Which of 11 crystals of space group R3m has a maximum zone-centre phonon frequency without LO shift of 159.49 cm⁻¹, within 10.00 cm⁻¹? To answer this, PET-OMat-S+D3(BJ) calculations in UPET were run for one candidate at a time.

The table below records the mean nearest-neighbour distance of each candidate, taken from earlier calculations.

```
candidate    mean nearest-neighbour distance (Å)
Al5As2P3                                   2.383
InBi3Te3Se3                                2.961
MoTeS                                      2.516
SnSb2Te2Se2                                2.930
MoTeSe                                     2.595
LaNbN2Cl2                                  2.329
Ga4Se3S                                    2.440
LiInTe2                                    2.698
K4CdAsP                                    2.932
GaInBiAs                                   2.581
Zn5Te3S2                                   2.453
```

For crystals of space group R3m, earlier results indicated that the maximum zone-centre phonon frequency without LO shift was mostly lower when the mean nearest-neighbour distance was larger. Candidates were picked on that basis. For LiInTe2, the first candidate, the result was 386.56 cm⁻¹. Since the value exceeded the target, InBi3Te3Se3 was chosen for its larger mean nearest-neighbour distance of 2.961 Å. Its result was 163.08 cm⁻¹. It matched 159.49 cm⁻¹ within the tolerance, which identified it as the crystal looked for. The search took two runs.